For ZrFe3Mo3Si6 (Cmm2), the lattice parameter c should come to 8.002 Å, within 0.010 Å, and the task is to find the pressure that does this. Calculations are made with PBE in the unnamed plane-wave code. For reference, the settings that can be run are 0, 5, 10, 15 and 20 GPa. Values in between cannot be computed directly.

I start at 0 GPa, which gives 8.128 Å.

So far the result is too high. It is known that pressure usually shortens the lattice parameters. That points to 10 GPa as the next setting, and it gives 8.007 Å.

With this result inside the tolerance, the search is complete after two runs.